## Searching among crystals that contain iron for a crystal with a chosen net spin moment per atom

The question here is which of 9 crystals that contain iron has a net spin moment per atom of 1.15 μB, within 0.06 μB. The net spin moment per atom is calculated for one candidate at a time with PBE in SIESTA.

Each candidate's mean nearest-neighbour distance has been calculated before, and the table below summarizes these results.

| candidate | structure | mean nearest-neighbour distance (Å) |
|---|---|---|
| MnFeO3 | R3c | 1.96 |
| TaFePb2O6 | P4/mmm | 2.14 |
| FeCo3 | C2/m | 2.48 |
| Fe2Co3Ni3 | P-4m2 | 2.48 |
| MnFeNi2 | Pmmm | 2.52 |
| Cr4CdFeS8 | F-43m | 2.39 |
| Fe2PdPt | Pmmm | 2.69 |
| Ca2VFeO6 | P4/mmm | 2.03 |
| FeCo3 | Cu3Au type | 2.51 |

Earlier results for crystals that contain iron indicate that a larger mean nearest-neighbour distance mostly goes with a larger net spin moment per atom, and the workflow uses this to choose among the candidates.

The first calculation, for Fe2PdPt, yields 1.68 μB. This is too high, so the next candidate should have a smaller mean nearest-neighbour distance. The choice is FeCo3 (C2/m), whose mean nearest-neighbour distance is 2.48 Å, and it gives 1.88 μB. For FeCo3 (C2/m) the value moved away from the target, which the rule of thumb did not predict. The mean nearest-neighbour distance therefore does not decide the outcome alone, and the search continues. With the last result too high, Ca2VFeO6 is chosen next for its smaller mean nearest-neighbour distance of 2.03 Å. Its calculation gives 0.31 μB. With the last result too low, Cr4CdFeS8 is chosen next for its larger mean nearest-neighbour distance of 2.39 Å. Its calculation gives 1.14 μB. This crystal is therefore the one the search was looking for, and the search ends after four runs.